### Search over biaxial strain in the (0001) plane for a target minimum direct gap in Al3GaO6 (R-3)

Calculations with WC in Quantum ESPRESSO 7.5 determine at which biaxial strain in the (0001) plane the minimum direct gap of Al3GaO6 (R-3) comes to 4.71 eV within 0.02 eV. A preceding relaxation with PBEsol provides the crystal structures used here. The available settings are limited to -2, -1, 0, +1 and +2 %.

At -2 %, the first calculation yields 4.91 eV.

The result at the extreme setting exceeds the target, which leaves settings on a single side. Of these, 0 % is the next to run, and it returns 4.71 eV. This value is within the tolerance, which ends the search.